Selection of a crystal by density from crystals that contain tin

Which of 11 crystals that contain tin has a density of 8.57 g/cm³, within 0.20 g/cm³? We calculated the density with PBE in VASP, one candidate at a time.

For all candidates, the mean atomic mass is known in advance, as listed below.

| candidate | mean atomic mass (u) |
|---|---|
| SnO2 (P6_3/mmc) | 50 |
| Zn3Pt3SnSb (Pmm2) | 128 |
| AuPtSn8 (C222) | 134 |
| SrZrIn3Sn3 (P4mm) | 110 |
| Si4SnC5 (Cm) | 29 |
| Mg2SiSnP4 (I-4) | 40 |
| Rb2SnF6 (P-3m1) | 45 |
| Al4Sn (R-3m) | 45 |
| ZnCdSn2O4 (P4mm) | 60 |
| Zn2SnO3 (Cmc2_1) | 50 |
| BaLi2SnSe4 (P-42c) | 73 |

For crystals that contain tin, earlier results indicate that the density is mostly higher where the mean atomic mass is higher. The search made use of this relation.

1. We began with Rb2SnF6, for which the density is 4.08 g/cm³.
2. The value lies below the target. The next candidate, SrZrIn3Sn3, has a higher mean atomic mass of 110 u and gives 6.96 g/cm³.
3. As the result falls short of the target, we turned to a crystal with a higher mean atomic mass, namely AuPtSn8 (134 u), which yields 8.69 g/cm³.

With the tolerance met, this crystal is identified as the one sought.